For Nb2PdS6 (single layer), the mean nearest-neighbour distance depends on the share of S replaced by Se. The aim is to find the setting that gives 2.417 Å within a tolerance of 0.006 Å, and PET-OMat-S calculations in UPET are used for this. The settings at which a calculation may be performed are restricted to 0, 16.7, 50, 83.3 and 100 %.

The first run, at 100 %, gives 2.546 Å. The value from the first run, made at a limiting setting, is too high. The search is thus confined to one side, and 50 % is tried next, giving 2.460 Å.

From a linear estimate based on the last two results, the target should be reached near 25 %. The run is therefore made at 16.7 %, the closest setting available, and 2.428 Å is obtained. A straight-line estimate from the last two runs gives approximately 5 %. The nearest possible setting, 0 %, is taken, and a value of 2.413 Å results. This is within the tolerance, and the search is ended.

In the table that follows, the runs are reproduced in the sequence in which they were carried out.

| share replaced (%) | mean nearest-neighbour distance (Å) |
|---|---|
| 100 | 2.546 |
| 50 | 2.460 |
| 16.7 | 2.428 |
| 0 | 2.413 |